**The maximum zone-centre phonon frequency without LO shift of crystals with the antifluorite structure and the search for a given value**

Which of 14 crystals with the antifluorite structure has a maximum zone-centre phonon frequency without LO shift of 134.08 cm⁻¹, within 10.00 cm⁻¹? To find out, I calculated the maximum zone-centre phonon frequency without LO shift of the candidates one at a time with r2SCAN in VASP.

For each candidate, the volume per atom has been calculated previously and is given in the following table.

```
candidate  volume per atom (Å³)
Al2Au                      18.0
Ir2P                       14.3
Co2P                       11.1
In2Cu                      20.8
In2Pt                      22.0
Cu2O                       11.0
Mg2Cu                      20.2
Ga2Pd                      17.3
Ru2P                       14.0
In2Ag                      24.2
Mg2Si                      21.1
Rb2S                       39.2
Be2C                        6.8
In2Pd                      21.9
```

In earlier results for crystals with the antifluorite structure, the volumes per atom and maximum zone-centre phonon frequencies without LO shift mostly move in opposite directions, a larger volume per atom going with a lower maximum zone-centre phonon frequency without LO shift. I used this when choosing among the candidates.

The search began with In2Cu, which gave 154.14 cm⁻¹.

To bring the value down, the next crystal needed a larger volume per atom. I took In2Pt, with 22.0 Å³, and the result was 137.05 cm⁻¹.

This is the crystal sought. The search took two runs in total.